**Reaching a chosen volume per atom in AlFeBi2O6 (R3) by adjusting strain along [0001] under uniaxial stress**

For AlFeBi2O6 (R3), we search for the strain along [0001] under uniaxial stress that yields a volume per atom of 11.848 Å³, allowing a deviation of 0.009 Å³. Each trial is a calculation with PBEsol in VASP 6.6.1. For this question we are restricted to runs at 0, +0.75, +1.5 and +2.25 %.

Starting at 0 %, we obtain 11.726 Å³. The result up to this point is too low. It is known that stretching a crystal usually gives it more volume, so the setting has to be shifted accordingly, and with +1.5 % the calculation gives 11.851 Å³. This meets the target of 11.848 Å³ within the tolerance, and so the search is finished. By interpolating between the results, we estimate that 11.848 Å³ exactly would correspond to about +1.464 %.